## Mean nearest-neighbour distance of Al3Co2 (P-3m1) as a function of share of Co replaced by Ni

Calculations with PET-OMat-S, performed in UPET 0.3.1, are used to determine the share of Co replaced by Ni at which Al3Co2 (P-3m1) attains a mean nearest-neighbour distance of 2.4397 Å, within 0.0006 Å. Runs are restricted to the settings 0, 33.3, 50, 83.3 and 100 %.

The first run, at 50 %, gives 2.4330 Å. The result falls short of the target, but one run does not indicate the direction of change. A second run at 0 % gives 2.4278 Å. The previous step took the value away from the target. On the other side, at 83.3 %, the result is 2.4334 Å. The direction was correct, though the step was too small. At 100 %, further along, the result is 2.4394 Å. The result 2.4394 Å at 100 % meets the target, and the search ends after four runs.

A complete list of the runs, in the order in which they were made, is given in the table below.

```json
[
  {"share replaced (%)": 50, "mean nearest-neighbour distance (Å)": 2.4330},
  {"share replaced (%)": 0, "mean nearest-neighbour distance (Å)": 2.4278},
  {"share replaced (%)": 83.3, "mean nearest-neighbour distance (Å)": 2.4334},
  {"share replaced (%)": 100, "mean nearest-neighbour distance (Å)": 2.4394}
]
```